## A target band gap among crystals that contain arsenic

We search 10 crystals that contain arsenic for one with a band gap of 2.1 eV, within 0.1 eV. One candidate at a time is calculated with r2SCAN in GPAW 26.7.0. Before these calculations, the structures had been relaxed with PBEsol, which is a different method.

Below, the candidates are listed together with their mean atomic mass, which is known beforehand.

```
candidate,mean atomic mass (u)
Al2AsP (Cm),40
Ag3AsS3 (R3c),71
Al2GaAs2P (Imm2),51
LiGaAs2O7 (C2),31
Ga3InAsN3 (P3m1),55
Ga7As3P4 (Cm),60
Ga2InAsP2 (Imm2),65
GaTlAsP (Pmm2),95
Ta2As3P (Cm),103
Al3InAs4 (P-43m),62
```

To decide which candidate to try, we use what is known about crystals that contain arsenic. Earlier results show that those with a higher mean atomic mass mostly have a smaller band gap. The first calculation is for Al3InAs4 and gives 1.9 eV. The value is short of the target, so a crystal with a lower mean atomic mass comes next. For Ga7As3P4, with 60 u, the result is 1.7 eV. The result for Ga7As3P4 moved away from the target, against the rule of thumb. So the mean atomic mass does not decide everything. The search continues. To raise the result, we choose a lower mean atomic mass. The candidate Ga3InAsN3 (55 u) gives 0.0 eV. Here the rule of thumb fails. The result for Ga3InAsN3 moved away from the target, so the mean atomic mass is not the whole story. We keep searching. To raise the result, we choose a lower mean atomic mass. The candidate LiGaAs2O7 (31 u) gives 3.5 eV. From the last two results, a straight line points to a mean atomic mass near 41 u. Al2AsP is nearest among those left, with 40 u, and gives 2.1 eV. This matches the target of 2.1 eV within the tolerance, so this crystal is the one we are looking for.